For Ga2InN3 (Cm), the share of Ga replaced by Al is to be found at which the mean nearest-neighbour distance equals 1.957 Å to within 0.003 Å. The question is answered by calculations with PBE, using VASP 6.6.1. No settings other than 0, 25, 50, 75 and 100 % were considered in the calculations.

The search is started at 100 %, where 1.943 Å is obtained.

The extreme setting used first gave too low a value. Consequently, only the settings on one side were left to be tried, and the run with 50 % followed, yielding 1.962 Å.

The target lies between the results at 50 % and 100 %, so 75 %, which lies between them, is taken next. It gives 1.955 Å.

This value lies within the tolerance, so the search was concluded after three runs.

An interpolation between the runs gives about 67.9 % for exactly 1.957 Å.